I search for the biaxial strain in the (001) plane that gives TaNbW2 (P2/m) a mean nearest-neighbour distance of 2.8006 Å, within 0.0030 Å. The runs use PBE in VASP. I can run the calculations at -2.4, -1.6, -0.8 and 0 % and at no other settings.

At -1.6 %, the first run comes out at 2.7654 Å.

At this point the result is too low, and stretching a crystal usually moves its atoms apart. That points to -0.8 %, and the run there gives 2.7861 Å.

A straight line through the last two results points to about -0.24 %. I run 0 %, the closest setting available, and it gives 2.7990 Å.

This lies within the tolerance, so I stop the search.

You can find every run from above in this table, kept in the order in which I made them.

```
strain (%)  mean nearest-neighbour distance (Å)
-1.6                                     2.7654
-0.8                                     2.7861
0                                        2.7990
```